**Picking a crystal with a set minimum direct gap from crystals of space group I-42d**

The question is which of 8 crystals of space group I-42d has a minimum direct gap of 1.40 eV, within 0.06 eV. The minimum direct gap is calculated with LDA in GPAW 26.7.0 with local orbitals, one candidate at a time. Before these runs, all structures were relaxed with r2SCAN.

The table lists the known mean atomic mass for each candidate.

```
candidate  mean atomic mass (u)
BeSnP2                     47.4
Mg2SeS                     39.9
MgGeP2                     39.7
GaAlP2                     39.7
GaAlAs2                    61.6
BeSnAs2                    69.4
GaAlN2                     31.2
CdSiP2                     50.6
```

Among crystals of space group I-42d, a higher mean atomic mass mostly goes with a smaller minimum direct gap, at least in earlier results. That is a useful guide here. First up is BeSnP2, which gives 1.04 eV. With the last result too low, MgGeP2 follows (mean atomic mass 39.7 u, which is lower), and it gives 1.41 eV. This crystal matches 1.40 eV within tolerance, which ends the search.